Which of 12 crystals of space group P2_1/c that contain oxygen has a mean nearest-neighbour distance of 1.6199 Å, within 0.0200 Å? Candidates were calculated one after another with SevenNet-l3i5 in SevenNet.

Known values of the mean atomic mass for all candidates are given in the following table.

```
candidate,mean atomic mass (u)
Ba2Bi2O5,85.8
TaNO,70.3
RbCOF3,28.4
Li2SO4,15.7
Ba2Sb2O5,66.5
TcO2,43.0
MgSiO3,20.1
HfSiO4,45.1
HfGeO4,52.5
ZrSiO4,30.6
Ba2As2O5,56.1
LaYAl2O6,37.8
```

The choice of the next candidate was based on earlier results for crystals of space group P2_1/c that contain oxygen, in which a higher mean atomic mass mostly accompanies a larger mean nearest-neighbour distance. For HfSiO4, the first candidate, the calculated mean nearest-neighbour distance is 1.8400 Å. Being too high, the value calls for a lower mean atomic mass. For MgSiO3, with 20.1 u, the result is 1.7092 Å. With the value above the target, we turned to Li2SO4, whose mean atomic mass is lower at 15.7 u, giving 1.6246 Å. With this result within the tolerance, the crystal meets the target of 1.6199 Å, and no further candidates were examined.